Calculations with revPBE+D3(BJ), carried out in GPAW 26.7.0, are used to find the strain along [001] under uniaxial stress that brings the volume per atom of MgS (rock salt) to 17.09 Å³, within 0.02 Å³. The data cover the settings 0, +1, +2 and +3 % and no others.

The first run, at 0 %, gives 16.74 Å³. The value so far is too low. Since stretching a crystal usually gives it more volume, the next setting is +1 %, on the side this points to. It gives 16.86 Å³.

The last two runs, joined by a straight line, point to roughly +2.9 %. +3 % is the closest setting available and yields 17.08 Å³. That result meets the target of 17.09 Å³ within the tolerance, so no further runs are needed.